Finding a target band gap among crystals that contain barium

In this part I wanted to find out which of 10 crystals that contain barium has a band gap of 1.43 eV, within 0.10 eV. I calculated the band gap for one candidate at a time with LDA in GPAW. The following table shows the formation energy of the candidates, as known from earlier calculations.

```
candidate      structure  formation energy (eV/atom)
Ba2SrCaSn4O12     I4/mmm                      -2.546
BaZrAg2Sb4          P4mm                      -0.482
BaSr3Li4P4          C2/m                      -1.025
Ba4Hf2TiPbO12     I4/mmm                      -3.235
Ba2TaBiO6            R-3                      -2.869
Ba2AgAuSb2         P-6m2                      -0.877
BaMo2PbO8            I-4                      -2.493
BaHf2PbO6         P4/mmm                      -3.252
BaNaAs             P-6m2                      -0.748
BaWO4             I4_1/a                      -2.977
```

I chose the next candidate based on earlier results for crystals that contain barium, where a higher formation energy usually comes with a smaller band gap.

The search started with Ba2TaBiO6, whose band gap turned out to be 2.35 eV. This was too high, so I chose a crystal with a higher formation energy next: Ba2SrCaSn4O12, whose formation energy is -2.546 eV/atom. It gave 1.43 eV. That meets the target of 1.43 eV within the tolerance, so this is the crystal I wanted, found after two runs.